# Search over biaxial strain in the (110) plane for the target maximum zone-centre phonon frequency without LO shift of RuO2 (rutile)

At which biaxial strain in the (110) plane does the maximum zone-centre phonon frequency without LO shift of RuO2 (rutile) come to 733.9 cm⁻¹, within 7.0 cm⁻¹? Calculations with PBEsol in the unnamed code answer this. Only the settings -1.5, 0, +1.5 and +3 % can be run.

Starting at +1.5 %, the calculation gives 700.4 cm⁻¹. The value is too low, and the direction of change is not yet known. A second run at -1.5 % gives 751.6 cm⁻¹. The last two runs, joined by a straight line, give an estimate of about -0.5 %. The next run is at 0 %, the nearest setting available, and gives 715.0 cm⁻¹. The results for the adjacent settings -1.5 % and 0 % enclose 733.9 cm⁻¹, yet each lies outside the tolerance. The closest result belongs to -1.5 % and amounts to 751.6 cm⁻¹. Joining the two results by a straight line gives an estimate of about -0.8 % for the target.